## Biaxial strain in the (11-20) plane and the in-plane stress of InSb (wurtzite)

The biaxial strain in the (11-20) plane required for InSb (wurtzite) to have an in-plane stress of 0.34 GPa, within a tolerance of 0.08 GPa, is found through a series of PBE+D3(BJ) calculations in VASP 6.6.1. Runs can be carried out at -1, -0.5, +0.5 and +1 %, and at no other setting.

At -0.5 %, the initial run gives -0.38 GPa. Physical reasoning fixes the next step. The present value is too low, and more stretching needs more tensile stress, so the search continues with +0.5 %, giving 0.37 GPa.

This value lies within the tolerance of the target, so the search stops here. Between the calculated points, the exact target of 0.34 GPa corresponds to roughly +0.460 %.